**Finding the share of O replaced by S at which Sr2CuO3 (Immm) reaches a chosen lattice parameter a**

Suppose we need Sr2CuO3 (Immm) with a lattice parameter a of 3.823 Å, within 0.030 Å. Which share of O replaced by S achieves this? Calculations with MACE-MPA-0 in MACE will tell. Calculations are available only at the following settings: 0, 33.3, 66.7 and 100 %.

Starting at 66.7 %, the calculation yields 3.923 Å. Because the result is too high and one run gives no direction, we add a run at 0 %, which yields 3.540 Å. The results at 0 % and 66.7 % bracket the target. At 33.3 %, in between, we obtain 3.835 Å. The search ends at 33.3 % with 3.835 Å, after three runs.